To find a crystal among 8 crystals that contain fluorine with a formation energy of -3.0348 eV/atom (within 0.0700 eV/atom), candidates were calculated one after another at the optB86b-vdW level using VASP 6.6.1.

The mean nearest-neighbour distance of each candidate is known from earlier calculations and is listed in the following table.

```json
[
  {"candidate": "RbWAs2F (P4/mmm)", "mean nearest-neighbour distance (Å)": 2.53},
  {"candidate": "TlCoF3 (P4/mmm)", "mean nearest-neighbour distance (Å)": 2.22},
  {"candidate": "TiSnF6 (Fm-3m)", "mean nearest-neighbour distance (Å)": 1.95},
  {"candidate": "RbWP2F (P4/mmm)", "mean nearest-neighbour distance (Å)": 2.49},
  {"candidate": "ReAsF (P-6m2)", "mean nearest-neighbour distance (Å)": 2.49},
  {"candidate": "RbWN2F (P4/mmm)", "mean nearest-neighbour distance (Å)": 2.19},
  {"candidate": "RbCoF3 (P4/mmm)", "mean nearest-neighbour distance (Å)": 2.22},
  {"candidate": "KCoF3 (P4/mmm)", "mean nearest-neighbour distance (Å)": 2.19}
]
```

For crystals that contain fluorine, earlier results indicate that the formation energy is mostly higher where the mean nearest-neighbour distance is larger. We use this to guide the choice.

The first candidate is RbWN2F, with a calculated formation energy of -0.9050 eV/atom.

The value lies above the target, and the next candidate, TiSnF6, has a smaller mean nearest-neighbour distance of 1.95 Å. It yields -3.0623 eV/atom.

As this value agrees with -3.0348 eV/atom within the tolerance, this is the crystal sought, and the search ends here.